The question here is at which share of S replaced by Se the mean nearest-neighbour distance of PtSnS4 (single layer) reaches 2.42 Å, within 0.01 Å, and we answer it with PBEsol calculations in GPAW. The settings open to us are 0, 25, 50, 75 and 100 %, and no runs are possible in between.

The first run, at 75 %, gives 2.49 Å. Since the value is too high and one point alone gives no direction, we try 100 % next, which yields 2.54 Å. A linear estimate based on the last two runs suggests about 40 %, so the next run is at 50 %, which comes out at 2.46 Å. From a straight line through the previous two points, the target should lie at roughly 25 %. Running at the nearest setting, 25 %, gives 2.44 Å. The value changed the right way but fell short, so we push on to 0 %, which yields 2.41 Å. This meets the tolerance, and the search is finished.